Which of 11 crystals that contain zinc has a formation energy of -1.27 eV/atom, within 0.09 eV/atom? To find out, we calculate the formation energy with MACE-MPA-0 in MACE, one candidate at a time. We can start from earlier results, which give the following values of volume per atom for the candidates.

```
candidate,structure,volume per atom (Å³)
ZnAl2O4,spinel,9.768
Zn2Pb3SeS4,R3m,25.908
Zn4SO3,P3m1,14.143
Zn3Cd2O5,Imm2,14.038
ZnCd2Se2S,I-4m2,26.654
Zn3GaAu3Sb,R3m,18.979
Zn2TeSe,Amm2,23.272
Mg3Zn2HgO6,C2,13.099
CaZn2AsP,P3m1,20.500
ZnCdO2,I4_1/amd,11.953
ZnAl4CdO8,F-43m,10.272
```

Previous results give us a rule of thumb for crystals that contain zinc. When their volume per atom is larger, their formation energy is mostly higher too, and this guides the choice. The search begins with ZnAl4CdO8, giving -2.67 eV/atom. That falls short of the target, which points to a larger volume per atom. The choice is CaZn2AsP, with a volume per atom of 20.500 Å³, and it comes out at -0.68 eV/atom. The last two results, joined by a straight line, reach the target at a volume per atom of about 17.468 Å³. Among the remaining crystals, Zn3GaAu3Sb is nearest with 18.979 Å³, giving -0.06 eV/atom. So Zn3GaAu3Sb went the wrong way. The rule of thumb does not always hold, and the volume per atom is only part of the picture. With the value too high, ZnCdO2 follows, having a smaller volume per atom of 11.953 Å³. It gives -1.26 eV/atom. So this is the crystal we set out to find, and it took four runs to get there.